The search varies the thickness of a film with (11-20) faces until the band gap of Zn4Te2SeS (P3m1) matches 2.0 eV within 0.1 eV, using PBEsol in Quantum ESPRESSO. Only the settings 4.1, 6.1, 8.2 and 10.2 Å are available for this search.

The first run, at 10.2 Å, gives 1.7 eV. The first result, from a setting at the end of the range, lies below the target. The remaining settings all lie on one side, and the search picks 6.1 Å from them. This run returns 2.2 eV. The runs at 6.1 Å and 10.2 Å enclose the target. A run at 8.2 Å, between them, gives 2.0 eV. With this result inside the tolerance, the search concludes after three runs.